**Which value of the pressure gives Ba2HfTiO6 (P4/mmm) the required volume per atom**

We want the pressure that brings the volume per atom of Ba2HfTiO6 (P4/mmm) to 13.072 Å³, with a tolerance of 0.040 Å³. To find it, we run calculations with PBEsol in VASP at several settings. The available settings are limited to 0, 3, 6 and 12 GPa.

At 12 GPa, the first calculation gives 12.609 Å³. So far the result is too low. Here it helps that pressure lowers the volume per atom. Following that, we move to 3 GPa, which gives 13.167 Å³. Since the target falls between the runs at 3 GPa and 12 GPa, the next setting is 6 GPa, in between. The result is 12.966 Å³. Neither 3 GPa nor 6 GPa gives a result within the tolerance, although the target of 13.072 Å³ lies between them and they are neighbouring settings. The nearer one is 3 GPa, at 13.167 Å³. If we join the two results with a straight line, the target is reached at about 4.4 GPa.